Adjusting share of Ga replaced by B to reach a chosen lattice parameter c in AlGaIn2Sb4 (Cm)

Using MACE 0.3.16 with MACE-MPA-0, the search determines the share of Ga replaced by B at which the lattice parameter c of AlGaIn2Sb4 (Cm) equals 7.8560 Å, within a tolerance of 0.0100 Å. Calculations are limited to a fixed set of settings, namely 0, 33.3, 66.7 and 100 %.

A first calculation at 33.3 % yields 7.7777 Å.

Because the result is too low and one run cannot tell which way to go, 0 % is tried as a second setting, giving 7.8550 Å.

The result is within the tolerance, so the workflow accepts it and stops the search.